### A wanted mean nearest-neighbour distance among crystals that contain phosphorus

Question: which of 11 crystals that contain phosphorus reaches a mean nearest-neighbour distance of 2.89 Å, within 0.02 Å? I answer it one calculation at a time, with LDA in SIESTA. The mean atomic mass of each candidate is already known:

| candidate | structure | mean atomic mass (u) |
|---|---|---|
| AlSb2AsP2 | Cm | 67.90 |
| In5AsP4 | R3m | 77.29 |
| Sn2Pb2P2BrCl | P2/m | 103.64 |
| SiPbP2 | P3m1 | 74.31 |
| Mo3PC2 | R32 | 57.14 |
| CsRe2P2 | I4/mmm | 113.46 |
| Al2InP3 | P3m1 | 43.62 |
| AlInSbP | R3m | 73.63 |
| Al2B2PN3 | Cm | 18.57 |
| Ga2InAsP2 | Imm2 | 65.19 |
| CuAu2PS4 | I-4 | 77.09 |

My choice follows earlier results for crystals that contain phosphorus, in which the mean nearest-neighbour distance is mostly larger where the mean atomic mass is higher.

I start with AlInSbP. Its mean nearest-neighbour distance comes out at 2.48 Å. That is below the target. Next is Sn2Pb2P2BrCl, with a higher mean atomic mass of 103.64 u. Result: 2.88 Å. So this is the one, and I stop here.